Data for crystals of space group R-3c: locating a given minimum direct gap

A minimum direct gap of 6.1 eV, to within 0.2 eV, is sought among 11 crystals of space group R-3c. Each candidate in turn is calculated with PBE0@PBE in GPAW 26.7.0. Each structure had first been relaxed with PBE.

Known values of mean atomic mass for the candidates are as follows.

| candidate | mean atomic mass (u) |
|---|---|
| LaAlO3 | 42.78 |
| NaSr3BiO6 | 53.71 |
| SO3 | 20.01 |
| In2O3 | 55.53 |
| CdCO3 | 34.48 |
| Y2O3 | 45.16 |
| WO3 | 57.96 |
| Ba4HfO6 | 74.89 |
| AlF3 | 20.99 |
| Sr3LiNbO6 | 41.70 |
| CaCO3 | 20.02 |

In earlier results for crystals of space group R-3c, a smaller minimum direct gap was mostly found where the mean atomic mass was higher. This relation, limited to crystals of space group R-3c, is used to select candidates.

First, CaCO3 is calculated, giving a minimum direct gap of 8.1 eV. The result is above the target, which points to a crystal with a higher mean atomic mass. CdCO3, whose mean atomic mass is 34.48 u, gives 6.1 eV. Being within the tolerance, this crystal satisfies the search, and no further candidates are examined.